Effect of pressure on the mean nearest-neighbour distance of ScInAsCl (R3m)

Calculations with rev-vdW-DF2 in VASP locate the pressure that brings the mean nearest-neighbour distance of ScInAsCl (R3m) to 2.60 Å, within 0.01 Å. Results are available solely for 0, 2, 4 and 8 GPa.

The search starts at 0 GPa, with 2.63 Å.

The result is too high, and because pressure usually brings the atoms closer together, the correction points toward 2 GPa. The run there gives 2.60 Å. As this lies within the tolerance, no further runs are needed. The search took two runs.